Which of 12 crystals of space group P3m1 that contain phosphorus has an elastic constant C11 of 147 GPa, to within 7 GPa? To answer this, the elastic constant C11 is calculated for one candidate at a time, with PET-OMat-S in UPET. The table below lists the formation energy of each candidate, taken from earlier calculations.

```
candidate,formation energy (eV/atom)
Cr2W2PN3,-0.33
In4B4AsP3N4,-0.14
In3BSbP3,0.21
Al6SbP5,-0.50
Ga2InBi2P,0.03
GaAlP2,-0.52
InBP2,0.15
Al2Ga3In3P8,-0.37
Al5InP6,-0.54
Ga5BP6,-0.29
Ga3BSbP3,-0.02
In4SbP3,-0.16
```

For crystals of space group P3m1 that contain phosphorus, previous results indicate that the elastic constant C11 is mostly lower where the formation energy is higher. The search makes use of this when choosing the next crystal. The first candidate is InBP2, whose elastic constant C11 comes out as 113 GPa. Since the value falls short of the target, the next candidate should have a lower formation energy. This is Ga2InBi2P, at 0.03 eV/atom, which yields 54 GPa. The result for Ga2InBi2P runs against the expected tendency and moves away from the target. Other things besides formation energy must play a part, so the search continues. Since the value falls short of the target, the next candidate should have a lower formation energy. This is Ga5BP6, at -0.29 eV/atom, which yields 153 GPa. That matches the target, 147 GPa, and the search ends here.